## Zr3HfO8 (Amm2): setting minimum direct gap by biaxial strain in the (001) plane

Search over biaxial strain in the (001) plane for Zr3HfO8 (Amm2). Target minimum direct gap: 3.763 eV ± 0.040 eV. Method LDA, program SIESTA 5.4.2. Geometry came from a prior PBEsol relaxation. The grid of settings is fixed at -3, -1.5, 0, +1.5 and +3 %, so every run has to use one of these.

The starting run, at 0 %, yields 4.086 eV. Too high, and the direction is not yet known. Second run at -3 %: 4.269 eV. Direction reversed. Run at +1.5 % returns 3.776 eV. This is within tolerance of the target, so the search ends.